Exercise: at which thickness of a film with (11-20) faces does the density of states near the Fermi level of Nb2WCN2 (P3m1) reach 0.63 states/eV per atom, within 0.01 states/eV per atom? We answer this with PBE calculations in the unnamed code. Consider only 4.4, 5.9, 7.4 and 8.8 Å, since runs at any other setting are not possible here.

The first run, at 8.8 Å, gives 0.52 states/eV per atom. The first value is too low, and it was obtained at an end of the range. Only one direction is left. Setting 7.4 Å gives 0.56 states/eV per atom. We proceed further, to 4.4 Å, because the previous step fell short. It gives 0.75 states/eV per atom. Since the target falls between the values at 4.4 Å and 7.4 Å, we try 5.9 Å, which lies in between, and obtain 0.63 states/eV per atom. This lies within the tolerance, and the search ends.